Aim: a crystal among 17 crystals that contain beryllium with a minimum direct gap of 4.606 eV, within 0.200 eV. Method: PBE0@PBE in GPAW, one candidate at a time. The geometries had been relaxed with PBE before I ran these calculations. The candidates and their known mean atomic masses:

```
candidate          mean atomic mass (u)
CaBe2CS (P3m1)                       20
BaBe3O4 (P-62c)                      29
ZnBe3O4 (Amm2)                       20
MgBe3O4 (Cm)                         14
Mg2BeSeS2 (P3m1)                     33
Y3BePS4 (P-43m)                      48
BeCd2SeS2 (P3m1)                     63
ZnBeO2 (P3m1)                        27
KBe2BO3F2 (R32)                      17
BeCdTeSe (P3m1)                      82
BeO (zinc blende)                    13
CaBe3O4 (P-62c)                      16
BeS (zinc blende)                    21
BeCd2Se2S (Imm2)                     71
ZnBeTeSe (P3m1)                      70
CaBe3O4 (Amm2)                       16
Zn3BeTe4 (Cm)                        89
```

In earlier results for crystals that contain beryllium, the ones with a higher mean atomic mass have mostly shown a smaller minimum direct gap. This guides which candidate I try next.

The first candidate is ZnBeTeSe, which gives 2.782 eV. The last value is too low. I continue with Y3BePS4, whose mean atomic mass of 48 u is lower, and get 3.317 eV. Since the result falls short of the target, I choose Mg2BeSeS2, with a lower mean atomic mass of 33 u. It yields 4.173 eV. Linear estimate from the last two results: the target at a mean atomic mass near 25 u. The closest remaining candidate is ZnBeO2, with 27 u, and it yields 4.704 eV. This is the crystal sought. The search is complete.